Here the aim was a transverse speed of sound of 3.388 km/s, within 0.070 km/s, among 11 crystals of two elements. Each candidate was calculated in turn at the SevenNet-l3i5 level in SevenNet 0.13.0. Below, the candidates are listed together with their volume per atom, taken from earlier calculations.

| candidate | volume per atom (Å³) |
|---|---|
| Nb8C5 (R-3m) | 13.6 |
| Si7Sn9 (P3m1) | 28.7 |
| ZnTe (P6_422) | 26.6 |
| TiN (rock salt) | 9.6 |
| LaN (rock salt) | 18.7 |
| Mg2Pt (P6_222) | 19.1 |
| Co3Pt (Cu3Au type) | 12.2 |
| In2Ni (I4/mcm) | 18.7 |
| Ru3Sb (Cu3Au type) | 15.2 |
| Ta2Br (C2/m) | 19.6 |
| NbMo3 (Cmmm) | 16.4 |

Guided by earlier results for crystals of two elements, candidates were chosen on the basis that a larger volume per atom mostly goes with a lower transverse speed of sound among them.

The first candidate, In2Ni, gives a transverse speed of sound of 1.632 km/s.

Being too low, the value calls for a smaller volume per atom. For TiN, with 9.6 Å³, the result is 5.119 km/s.

Assuming a linear relation between the last two points, the target corresponds to a volume per atom of roughly 14.1 Å³. Among the candidates left, Nb8C5 is closest at 13.6 Å³, and it yields 3.371 km/s.

This crystal is therefore the one sought, and the search ended after three runs.